### A target maximum zone-centre phonon frequency without LO shift among crystals of space group P3m1

We look for a maximum zone-centre phonon frequency without LO shift of 318 cm⁻¹, to within 10 cm⁻¹, among 10 crystals of space group P3m1, calculating the candidates one by one with PET-OMAD-S+D3(BJ) in UPET. The table below lists the known mean atomic mass of each candidate.

| candidate | mean atomic mass (u) |
|---|---|
| CdZnS2 | 60.5 |
| Al2Ga5InS8 | 48.4 |
| ScInN2 | 46.9 |
| MgZnHgS3 | 64.4 |
| MgCd5Te6 | 112.7 |
| MgBeHgS3 | 55.0 |
| Zn3Te2S | 80.6 |
| ScGaAs2 | 66.1 |
| AlGaPN | 35.4 |
| BaAlSiH | 48.4 |

Previous results for crystals of space group P3m1 point to a simple trend, in which those with a higher mean atomic mass mostly have a lower maximum zone-centre phonon frequency without LO shift. The choice of candidates follows this trend. Starting with MgBeHgS3, we get 614 cm⁻¹. The value is too high. Zn3Te2S has a higher mean atomic mass, namely 80.6 u, so it comes next, giving 314 cm⁻¹. This crystal meets the target of 318 cm⁻¹ within the tolerance, which ends the search after two runs.